Which of the crystals that contain mercury has the wanted Fermi velocity?

Here we search among 14 crystals that contain mercury for one with a Fermi velocity of 7.159 ×10⁵ m/s, within 0.300 ×10⁵ m/s. Each candidate is calculated in turn with LDA in CP2K. From earlier calculations, the mean nearest-neighbour distance of each candidate is already known, and the table below lists these values.

| candidate | mean nearest-neighbour distance (Å) |
|---|---|
| HgSe (rock salt) | 2.8139 |
| Ti3Hg (Cu3Au type) | 2.8557 |
| Zn2HgSn (F-43m) | 2.9438 |
| HgCdTe2 (P4/mmm) | 2.9852 |
| HgS (rock salt) | 2.7079 |
| HgO (I4/mmm) | 2.3984 |
| HgPbBi2 (P4/mmm) | 3.2897 |
| HgPbSeS (P4/mmm) | 2.8384 |
| HgSe (P6_3/mmc) | 2.6358 |
| HgO (rock salt) | 2.3982 |
| HgTe (rock salt) | 2.9894 |
| LaHg (CsCl type) | 3.3030 |
| Hg2SbBr (R3m) | 2.7575 |
| NiHg (CsCl type) | 2.6532 |

Previous results for crystals that contain mercury point to a simple trend, in which those with a larger mean nearest-neighbour distance mostly also have a higher Fermi velocity. The choice of candidates follows this trend.

1. The first candidate is HgS, and its Fermi velocity comes out as 6.239 ×10⁵ m/s.
2. Since this falls short, the next candidate should have a larger mean nearest-neighbour distance. We take HgSe (rock salt), with 2.8139 Å, and get 7.251 ×10⁵ m/s.

Its value matches the target of 7.159 ×10⁵ m/s within the tolerance, so this is the crystal the search was meant to find.